We require a crystal, from 13 crystals that contain chlorine, whose density is 2.34 g/cm³ (tolerance 0.20 g/cm³). Each candidate is calculated in turn with VASP 6.6.1 at the r2SCAN level. Known values of mean atomic mass for the candidates are as follows.

| candidate | structure | mean atomic mass (u) |
|---|---|---|
| SrAgSCl | P4/nmm | 66 |
| SnPbBiSbCl2O4 | Amm2 | 79 |
| BaClF | P4/nmm | 64 |
| KYBr2Cl2 | R3m | 60 |
| BiCl3 | ReO3 type | 79 |
| Li8I7Cl | Fm-3m | 61 |
| K2TeCl6 | Fm-3m | 46 |
| Tl3Br2Cl | P-6m2 | 135 |
| KClF4 | I4/mcm | 25 |
| RbCdCl3 | P6_3mc | 61 |
| KSrCl3 | P4/mbm | 47 |
| Cs2WCl6 | Fm-3m | 74 |
| AlTlCl4 | I4/mcm | 62 |

Among crystals that contain chlorine, a higher mean atomic mass has generally gone with a higher density in earlier results, and the search is steered accordingly.

The first calculation, for AlTlCl4, yields 3.99 g/cm³. Since the value is too high, the search moves to a lower mean atomic mass and takes KClF4 (25 u), which yields 2.53 g/cm³. This is the crystal sought, and the search ends after two runs.